How we set the density of Sb2S3 (R-3m) by changing the biaxial strain in the (0001) plane

The question was at which biaxial strain in the (0001) plane the density of Sb2S3 (R-3m) would reach 4.71 g/cm³, within 0.01 g/cm³, and we answered it with PBE+D3(BJ) calculations in VASP. Only the settings -0.75, 0, +0.75 and +1.5 % are admissible for the calculations.

Our first try was at 0 %, which came out at 4.78 g/cm³. At this point the value was too high. We knew that stretching a crystal usually lowers its density, so we moved to +1.5 %, which gave 4.71 g/cm³. This was close enough to 4.71 g/cm³, so no further runs were needed.